At which share of Pt replaced by Au does the density of Pt (fcc) come to 21.0 g/cm³, within 0.1 g/cm³? I used PET-OMAD-S calculations in UPET to find out. I can only run the calculation at the following settings: 0, 25, 50, 75 and 100 %.

The first run, at 100 %, gives 19.3 g/cm³.

The first run was at an extreme setting and gave a value that was too low. Only settings on one side of it remain, so I continued with 50 %, which gives 20.5 g/cm³.

A straight line through the last two runs reaches the target at about 29 %. The nearest setting available is 25 %, which gives 21.0 g/cm³.

The result meets the target of 21.0 g/cm³ within the tolerance, so the search ends after three runs.